**Finding the thickness of a film with (11-20) faces that gives CdZnS2 (R3m) a wanted mean nearest-neighbour distance**

Question: what thickness of a film with (11-20) faces gives CdZnS2 (R3m) a mean nearest-neighbour distance of 2.320 Å, within 0.002 Å? Runs at several settings with PBEsol in VASP answer it. Possible runs are restricted to the settings 3.9, 5.9, 7.9 and 9.8 Å.

Starting at 5.9 Å, the value comes out as 2.345 Å. The result lies above the target. To find the direction, a second point is calculated at 9.8 Å. It gives 2.360 Å. That moved away from the target. Going the other way, to 3.9 Å, gives 2.319 Å. Since this lies within the tolerance, the setting is accepted and the search ends.